**A target maximum zone-centre phonon frequency without LO shift among crystals that contain strontium**

Below, 12 crystals that contain strontium are examined one at a time until one has a maximum zone-centre phonon frequency without LO shift within 30.0 cm⁻¹ of 505.1 cm⁻¹. Each maximum zone-centre phonon frequency without LO shift is calculated with MACE-MPA-0 in MACE.

For each candidate, the volume per atom from earlier calculations is as follows.

```
candidate     structure  volume per atom (Å³)
SrRu2PbO6         I-42m                 12.70
SrLi8MgB4O12       P2/m                 10.25
K2SrSnCl6        P4/mmm                 35.76
Sr2MgOsO6         Fm-3m                 12.70
Sr2HfTiO6        P4/mcc                 13.09
SrNd4PbO8          Amm2                 17.23
SrSnBi2O6           R32                 17.51
Sr3PN             Pm-3m                 26.19
SrTiAl2O6         P-3m1                 11.54
SrCa2Cu3O6         Cmmm                 12.57
Sr2CaTi2O7         I4mm                 12.93
BaSrRu2O6        P4/mmm                 13.00
```

In earlier results for crystals that contain strontium, the maximum zone-centre phonon frequency without LO shift was mostly lower when the volume per atom was larger. The next candidate is chosen with this in mind.

The search begins with SrCa2Cu3O6, and the result is 539.7 cm⁻¹.

The value is too high, which points to a larger volume per atom. The next choice, BaSrRu2O6 at 13.00 Å³, yields 594.2 cm⁻¹.

This did not go as the rule of thumb suggested: BaSrRu2O6 is further from the target. The volume per atom is only part of the picture, so we continue. Since the result exceeds the target, the next choice is SrNd4PbO8, whose volume per atom of 17.23 Å³ is larger. It yields 517.6 cm⁻¹.

That matches the target of 505.1 cm⁻¹, so this crystal is the one sought.